### Finding the right biaxial strain in the (100) plane for a chosen volume per atom in LuScSi2O7 (C2)

We look for the biaxial strain in the (100) plane that gives LuScSi2O7 (C2) a volume per atom of 12.13 Å³, within 0.03 Å³. Each run is an r2SCAN calculation in the unnamed plane-wave code. Runs were possible at a fixed set of settings only. These were 0, +1.2, +2.4 and +3.6 %.

We start at +3.6 %. The result is 12.48 Å³. It is known that stretching a crystal usually gives it more volume. With the value too high, the search turns to +2.4 %. The result there is 12.31 Å³. A linear estimate from the last two results points to about +1.1 %. We run the closest setting, +1.2 %, and get 12.14 Å³. The value is within the tolerance. No further runs are needed.